The question is at which pressure the mean nearest-neighbour distance of LaScO3 (C2/m) reaches 2.161 Å, within 0.001 Å. Calculations with PBE in VASP 6.6.1 are used to answer it. It should be recorded that runs were possible at 0, 3, 6, 9 and 12 GPa and at no other settings.

Starting at 3 GPa, the calculation yielded 2.163 Å. It is known that pressure usually brings the atoms closer together. As the present value is too high, the search moved to 9 GPa, which gave 2.151 Å. Since the results at 3 GPa and 9 GPa bracket the target, 6 GPa was chosen next. The result was 2.157 Å. No available setting gives a result within the tolerance. The two settings on either side of the target of 2.161 Å are 3 GPa and 6 GPa, and the closer of them is 3 GPa, which gave 2.163 Å. Linear interpolation between their results indicates a setting of about 4.0 GPa.